Tuning the density of NbCrCN (P3m1) by biaxial strain in the (11-20) plane

Which biaxial strain in the (11-20) plane gives NbCrCN (P3m1) a density of 6.985 g/cm³, within 0.010 g/cm³? Runs with PBE in VASP settle it. The available settings are 0, +1, +2 and +3 %, and no others can be run.

At 0 % the result is 7.274 g/cm³.

The current value is too high. It is known that stretching a crystal usually lowers its density. This points to +1 %, and the run there gives 7.178 g/cm³.

The last two results, joined by a straight line, hit the target at about +3.0 %. A run at +3 %, the nearest setting, gives 6.980 g/cm³.

Close enough to the target. Search finished after three runs.